Calculations with PBE in VASP 6.6.1 were used to establish at which thickness of a film with (11-20) faces the mean nearest-neighbour distance of NiPd (R-3m) comes to 2.523 Å, with a tolerance of 0.002 Å. Only the settings 5.4, 6.7, 8.1 and 9.4 Å can be used for the runs.

At 6.7 Å, the first calculation yielded 2.517 Å.

The value falls short of the target, and with a single point the direction of change is unknown. A second calculation at 8.1 Å gave 2.522 Å.

This lies within the tolerance, and the search was completed.